Goal: find among 12 crystals of three elements one with a volume per atom of 22.80 Å³ within 0.60 Å³. Candidates are calculated one after another using PBEsol in VASP 6.6.1.

Known mean atomic mass of each candidate:

| candidate | structure | mean atomic mass (u) |
|---|---|---|
| BaCaF4 | R-3m | 42 |
| GaAlAs2 | R3m | 62 |
| KLuO2 | R-3m | 62 |
| NaVS3 | cubic perovskite | 34 |
| Si8N8O3 | Cm | 20 |
| BeCd2O3 | P-3m1 | 47 |
| CsPbBr3 | cubic perovskite | 116 |
| MgTlBr5 | P4/mmm | 90 |
| RbAsS3 | cubic perovskite | 51 |
| CaSiH6 | I4/m | 9 |
| LuNi4Sn | F-43m | 88 |
| Ga2AsN | P3m1 | 57 |

Earlier results for crystals of three elements show a trend. Those with a higher mean atomic mass mostly have a larger volume per atom. This guides the choice of the next candidate. Starting candidate: MgTlBr5, with 27.14 Å³. Too high. So the next pick has a lower mean atomic mass. GaAlAs2, with 62 u, gives 22.83 Å³. This is the crystal that was looked for. The search ends here.